# Looking through crystals that contain platinum for a given density

The aim is to find, among 11 crystals that contain platinum, a crystal whose density is 12.7 g/cm³ within 0.3 g/cm³. We calculate one candidate after another, using PBE in VASP 6.6.1.

For every candidate we already know the mean atomic mass, given in the following table.

```
candidate,mean atomic mass (u)
PtRu2 (C2/c),132
HfCo2Pt2 (I4/mmm),137
LaFePtSi2 (I-4m2),89
Al4NiPtIrRu (Pmmm),82
CuPt (P4/mmm),129
Co2Pt2Si3Ge (Pm),83
VCoPt2Si4 (Pm),77
MnFeNi2PdPt3 (Amm2),115
MnFePt (Cm),102
Pt4Bi7Sb (R3),197
PdPt2 (CdI2 type),166
```

Among crystals that contain platinum, a higher mean atomic mass has mostly gone together with a higher density in earlier results. This helps us decide which candidate to try. Our first choice is LaFePtSi2. Its density is 8.6 g/cm³. Too low, so we move to a higher mean atomic mass and try HfCo2Pt2 (137 u). Its result is 14.4 g/cm³. Going by a linear estimate through the last two results, the target lies at a mean atomic mass near 123 u. Among the remaining crystals, CuPt is closest with 129 u, and it gives 15.5 g/cm³. For CuPt the result moved the wrong way, against the rule of thumb, which shows that the mean atomic mass does not settle everything. The search continues. To bring the result down, we choose MnFePt, whose mean atomic mass is lower at 102 u. The calculation gives 12.7 g/cm³. This is the crystal we were looking for, and the search ends here.